Among 15 films that contain nickel, we want one whose work function comes to 2.6 eV, within 0.1 eV. The calculations use r2SCAN in the unnamed plane-wave code, one candidate at a time. Each candidate's mean nearest-neighbour distance is known from earlier calculations, as shown in this table:

```
candidate        crystal structure                    film  mean nearest-neighbour distance (Å)
NbNi4P2(001)              P4_2/mnm                   7.0 Å                               2.2534
Al3NiRu(100)                  I4mm                  10.7 Å                               2.4700
GaNiPdAs(010)               Pmn2_1                   5.6 Å                               2.4065
NiCu(110)                   P4/mmm                   5.2 Å                               2.4413
AlNi3Ge2(100)                    –  8 Å, Al at the surface                               2.3316
TiNiSi4(11-20)                R-3m                   7.3 Å                               2.3216
YNi2Si2(100)                I4/mmm                   5.9 Å                               2.3735
NiSb2(010)                    Pnnm                   9.4 Å                               2.4975
HfGaNi(10-10)                P-62m                   5.9 Å                               2.5219
NiPtGe(100)                   Pmmn                   5.6 Å                               2.3441
AlGa8Ni6(10-11)                R-3                  11.1 Å                               2.3783
Ni3Ge(311)              Cu3Au type                   6.4 Å                               2.3527
Sc5NiAg4(110)               P4/mmm                   4.6 Å                               2.6841
ThNi(100)                     Pnma                  13.9 Å                               2.7418
CaNiGe(100)                 P4/nmm                   8.3 Å                               2.4981
```

We can use a trend seen in earlier results for films that contain nickel. Those with a larger mean nearest-neighbour distance mostly have a smaller work function, which tells us where to look.

Our first candidate, YNi2Si2(100), gives 4.2 eV. We are above the target, which points to a larger mean nearest-neighbour distance. The next candidate is ThNi(100), with a mean nearest-neighbour distance of 2.7418 Å, and it gives 2.6 eV. So this is the crystal we were looking for, and the search stops here after two runs.